The aim here is to find the biaxial strain in its plane at which ZrHfSe2S2 (single layer) has a mean nearest-neighbour distance of 2.5922 Å, give or take 0.0010 Å, using calculations with PBE in VASP 6.6.1. The calculations can only be run at a fixed set of settings, however: -1.5, -0.75, 0, +0.75 and +1.5 %.

At +1.5 %, the starting point, the result is 2.6087 Å. So far the value is too high. Since stretching a crystal usually moves its atoms apart, the next setting to try is +0.75 %, which gives 2.6031 Å. A linear estimate from the last two runs points to roughly -0.71 %, so the next run is at -0.75 %, the nearest available, giving 2.5920 Å. That lies within the tolerance, and no further runs are needed.